The question is which of 12 crystals that contain osmium has a volume per atom of 14.989 Å³, within 0.400 Å³. The volume per atom is calculated with r2SCAN in VASP 6.6.1, one candidate at a time. Below is the mean atomic mass of each candidate, known before the search.

| candidate | structure | mean atomic mass (u) |
|---|---|---|
| Os2Ge3 | P-4c2 | 119.7 |
| LuYMgOs | F-43m | 119.6 |
| Al4FeOs | Pmc2_1 | 59.0 |
| LuOs2 | P6_3/mmc | 185.1 |
| OsRe | Pmma | 188.2 |
| OsS2 | Pa-3 | 84.8 |
| In6FeOs | Pmn2_1 | 116.9 |
| HfOs2 | P6_3/mmc | 186.3 |
| AlGaOs4O8 | F-43m | 70.4 |
| OsSe2 | Pa-3 | 116.1 |
| Ni2OsSi | Heusler | 83.9 |
| Ca2OsO4 | Cmce | 47.8 |

Earlier results for crystals that contain osmium show a trend. Those with a higher mean atomic mass mostly have a larger volume per atom. This trend guides the choice of candidates.

The first crystal tried is OsSe2, with a volume per atom of 17.820 Å³. The last result is too high. A lower mean atomic mass should help, so AlGaOs4O8 (70.4 u) is calculated. It gives 11.045 Å³. The last two results, joined by a straight line, suggest a mean atomic mass of about 97.0 u. OsS2 is nearest among those left, at 84.8 u. It gives 14.986 Å³. The search is complete after three runs. This crystal meets the target.